The question here is which strain along [010] under uniaxial stress gives TaNbO5 (P2_1/m) a uniaxial stress of 12.33 GPa, within 1.00 GPa, and we settled it with PET-OMat-S calculations in UPET. Calculations are available only at -2.4, -1.2, +1.2 and +2.4 %, so the answer is limited to these settings.

A first calculation at -1.2 % yields -3.84 GPa. Given that more stretching needs more tensile stress, a value that is too low points toward +1.2 %, and the run there gave 5.57 GPa.

From a straight line through the two latest points, the target should lie at about +2.9 %. The closest setting, +2.4 %, gives 12.31 GPa. That is close enough to the target, 12.33 GPa, and the search stops here after three runs.